# Matching a chosen maximum zone-centre phonon frequency without LO shift within a set of crystals that contain aluminium

This search goes through 10 crystals that contain aluminium looking for a maximum zone-centre phonon frequency without LO shift of 789.8 cm⁻¹ within 20.0 cm⁻¹. The maximum zone-centre phonon frequency without LO shift of each candidate comes from a separate PBEsol calculation in the unnamed plane-wave code. Each candidate's mean nearest-neighbour distance is known from previous calculations and is listed below.

| candidate | structure | mean nearest-neighbour distance (Å) |
|---|---|---|
| Al3GaAsP3 | Pmm2 | 2.3800 |
| TaAlCuAg | P4mm | 2.6318 |
| Al7Cd | P4/mmm | 2.8491 |
| Al2Ga2As3P | Amm2 | 2.4105 |
| Y2ScAlO6 | P-6m2 | 2.0068 |
| AlGa5P6 | C222 | 2.3566 |
| Al2InSb2As | Cm | 2.5666 |
| Al5Sb3As2 | Imm2 | 2.5270 |
| La2AlInO6 | R-3 | 2.0283 |
| InAlN2 | C2/m | 2.1092 |

In earlier results for crystals that contain aluminium, the maximum zone-centre phonon frequency without LO shift was mostly lower where the mean nearest-neighbour distance was larger. We use that to pick the next candidate. For TaAlCuAg, the first candidate, we get 324.2 cm⁻¹. We need to go up, so we try Y2ScAlO6, whose mean nearest-neighbour distance of 2.0068 Å is smaller. The calculation gives 823.1 cm⁻¹. From the last two results, a linear estimate gives a mean nearest-neighbour distance of about 2.0485 Å. La2AlInO6, at 2.0283 Å, is the closest remaining candidate, and the calculation gives 686.0 cm⁻¹. Summary of the search: the results so far, together with the rule that steered it, place the wanted mean nearest-neighbour distance between 2.0068 Å and 2.0283 Å. None of the candidates left untried falls within those bounds, so the search ends with no match. The closest value came from Y2ScAlO6, at 823.1 cm⁻¹.